### Finding the strain along [001] under uniaxial stress for a target minimum direct gap in GeSe (Pnma)

The task is to find the strain along [001] under uniaxial stress that gives GeSe (Pnma) a minimum direct gap of 1.922 eV. The result may differ from the target by 0.020 eV. Each run uses PBE0@PBE in GPAW 26.7.0. The structures used here were not relaxed with the same method. Their relaxation had been done with rev-vdW-DF2. The available settings are limited to -4.5, -3, -1.5 and 0 %.

At 0 %, the first run gives 2.048 eV. With the starting setting at the edge of what is available and its result above the target, the search can only proceed in one direction. It moves to −3 %, where the calculation returns 1.818 eV. The last two runs define a straight line. That line meets the target at about −1.6 %. The next run is at the nearest available setting, −1.5 %, and gives 1.927 eV. That meets the target of 1.922 eV. No further runs are needed.